A crystal with a substitution energy of 5.470 eV within 0.200 eV is sought among 11 bismuth-doped crystals. The calculations, performed one candidate at a time, employ MACE-MPA-0 in MACE.

The change in volume per atom of each candidate, known from earlier calculations, is listed below.

```
candidate,crystal structure,defect,change in volume (%)
Re2PbO6,R-3m,"Bi-doped, cell of 27 atoms",2.882
ZnSnO3,R-3,"Bi-doped, cell of 40 atoms",1.809
Ba2TiSnO6,Fm-3m,"Bi-doped, cell of 40 atoms",2.726
ZrHf2CN2,P3m1,"Bi-doped, cell of 24 atoms",3.165
Sr2ZnN2,I4/mmm,"Bi-doped, cell of 25 atoms",-0.627
SnGeSiC,R3m,"Bi-doped, cell of 28 atoms",1.200
Nb2VCN2,P-6m2,"Bi-doped, cell of 24 atoms",6.405
PbTiO3,P4mm,"Bi-doped, cell of 30 atoms",0.374
Ti3NbCN3,R3m,"Bi-doped, cell of 32 atoms",4.824
AlGaCdS4,P2,"Bi-doped, cell of 28 atoms",2.436
HfTiBN,R3m,"Bi-doped, cell of 28 atoms",2.525
```

For bismuth-doped crystals, prior data suggest that the change in volume per atom and the substitution energy rise together: a larger change in volume per atom mostly coincides with a higher substitution energy. This relation is used to guide the search. The first candidate is Bi-doped PbTiO3, with a calculated substitution energy of 0.652 eV. The result being too low, the search proceeds to Bi-doped ZrHf2CN2, whose change in volume per atom of 3.165 % is larger. It returns 6.727 eV. From a straight line through the last two results, a change in volume per atom of about 2.588 % is expected to meet the target. The remaining candidate nearest to this is Bi-doped HfTiBN, at 2.525 %, giving 5.615 eV. This identifies the crystal sought, and no further candidates need to be examined.